The target is a mean nearest-neighbour distance of 2.448 Å for NiPdGe (P4/nmm), with a tolerance of 0.002 Å. The thickness of a film with (100) faces is varied, and each setting is calculated with PET-OMat-S in UPET. Only the values 3.6, 5.4, 7.2 and 9 Å can be sampled in the calculations.

The first run, at 7.2 Å, gives 2.413 Å. The value is too low. With one run, the direction is not yet known. A second run at 5.4 Å gives 2.418 Å. The step went the right way. Going further, to 3.6 Å, gives 2.447 Å. This value is close enough to the target. The search is complete after three runs.